I wanted to find the share of Ni replaced by Cu at which NiSi (P2_13) has a density of states near the Fermi level of 0.35 states/eV per atom (tolerance 0.01 states/eV per atom), so I ran VASP with r2SCAN at several settings. I can't choose the setting freely. The runs can be done at 0, 6.25, 12.5 and 25 % and at no other values.

I started at 25 % and got 0.40 states/eV per atom. The value from my first run was too high, and that run had used the last setting available in that direction. That left one side only, so I tried 12.5 % and got 0.37 states/eV per atom. From a linear estimate based on the last two results, the target should lie near 4.2 %. I ran the closest available setting, 6.25 %, and got 0.35 states/eV per atom. This meets the target of 0.35 states/eV per atom within the tolerance, and I ended the search after three runs.